Selecting from crystals that contain yttrium by band gap

This search looks for a crystal with a band gap of 2.33 eV, within 0.10 eV, among 11 crystals that contain yttrium. The band gap is calculated with LAK in VASP 6.6.1, one candidate at a time. Before these calculations, the structures had been relaxed with PBEsol.

The search uses the known mean atomic mass of each candidate, given below.

| candidate | structure | mean atomic mass (u) |
|---|---|---|
| YAl3O6 | R3 | 26.6 |
| YScInN3 | Cmcm | 48.5 |
| YTl | CsCl type | 146.6 |
| YInN2 | Cmmm | 57.9 |
| Y2InPdSn4 | P4/mmm | 109.2 |
| Y2GaInN4 | R3m | 52.3 |
| YAlS3 | R32 | 42.4 |
| YAl4InN6 | P3m1 | 33.0 |
| Y2Sc2AlN5 | R-3m | 36.5 |
| YSc3In2N6 | C2/m | 44.8 |
| YVCu2Si4 | P4mm | 47.4 |

For crystals that contain yttrium, earlier results show a trend. Where the mean atomic mass is higher, the band gap is mostly smaller. The choice of candidates follows this trend.

1. Candidate one is Y2Sc2AlN5. It yields 0.78 eV.
2. This result is too low. The next candidate therefore has a lower mean atomic mass. It is YAl3O6, with a mean atomic mass of 26.6 u. Its result is 6.09 eV.
3. A linear estimate from the last two results points to a mean atomic mass of about 33.6 u. The closest remaining candidate is YAl4InN6, with 33.0 u. Its result is 2.29 eV.

The sought crystal has been found. No further candidates are checked.